The task: find one of 9 crystals that contain magnesium whose maximum zone-centre phonon frequency without LO shift is 291.2 cm⁻¹, within 20.0 cm⁻¹. We calculate candidates one by one with MACE-MPA-0+D3(BJ) in MACE.

The table below shows the bulk modulus for each candidate, taken from earlier calculations.

\begin{tabular}{lr}
\hline
candidate & bulk modulus (GPa) \\
\hline
Mg2Ga2Te2S3 (P-3m1) & 39.2 \\
Mg4SiGeO8 (F-43m) & 164.3 \\
MgHgS2 (P3m1) & 56.1 \\
CaMg2I6 (C2/m) & 16.1 \\
CaMgPI (R3m) & 47.6 \\
MgZn2CdO4 (R3m) & 117.0 \\
MgZnGe2O6 (R3) & 171.8 \\
MgScGaO4 (R3m) & 161.0 \\
MgZnCdTe3 (P3m1) & 44.4 \\
\hline
\end{tabular}

The choice follows a trend from earlier results for crystals that contain magnesium: a higher bulk modulus mostly comes with a higher maximum zone-centre phonon frequency without LO shift.

Candidate one is MgZnCdTe3. The calculation gives 262.0 cm⁻¹. Below the target. Next comes CaMgPI, with a higher bulk modulus of 47.6 GPa. It gives 290.4 cm⁻¹. This crystal meets the target. No further calculation is needed.